**Screening films that contain gallium for a target electron affinity**

This search looks for a crystal with an electron affinity of 4.666 eV, within 0.040 eV, among 13 films that contain gallium. Each candidate is calculated separately with LDA as implemented in VASP. Before these calculations, all structures were relaxed with r2SCAN. The band gap of each candidate is known from earlier calculations and is listed below.

| candidate | crystal structure | film | band gap (eV) |
|---|---|---|---|
| MgGa2SiN4(100) | I-42m | 11.4 Å | 0.198 |
| LiGaSe2(110) | I-42d | 10.4 Å | 2.219 |
| GaInAs2(11-20) | R3m | 6.2 Å | 0.344 |
| Ga2In3As5(100) | Imm2 | 8.4 Å | 0.909 |
| SrGaSiH(11-20) | P3m1 | 4.2 Å | 0.629 |
| Al2Ga3Sb4As(100) | Imm2 | 8.6 Å | 0.441 |
| GaCuO2(11-20) | R-3m | 8.9 Å | 0.765 |
| GaAlAs2(11-20) | P3m1 | 16.0 Å | 1.061 |
| Ga5AsP3N(100) | Imm2 | 3.8 Å | 0.554 |
| GaAs(110) | zinc blende | 10.0 Å | 0.703 |
| Al3GaP2N2(11-20) | P3m1 | 8.7 Å | 0.917 |
| Al2GaIn2As5(11-20) | R3m | 8.3 Å | 1.110 |
| Al3GaO6(11-20) | R-3 | 9.8 Å | 3.378 |

Earlier results show that for films that contain gallium the electron affinity is mostly smaller when the band gap is larger. The choice of candidates follows this trend.

The first candidate is GaAs(110), with a calculated electron affinity of 4.415 eV. Since the value falls short of the target, the search moves to a smaller band gap and takes GaInAs2(11-20) (0.344 eV). Its result is 4.867 eV. The last two results, taken on a straight line, reach the target at a band gap of approximately 0.504 eV. The candidate closest to this value is Ga5AsP3N(100) (0.554 eV), for which the result is 4.676 eV. The value is within the tolerance of the target, so this is the crystal that was looked for, and three runs were needed.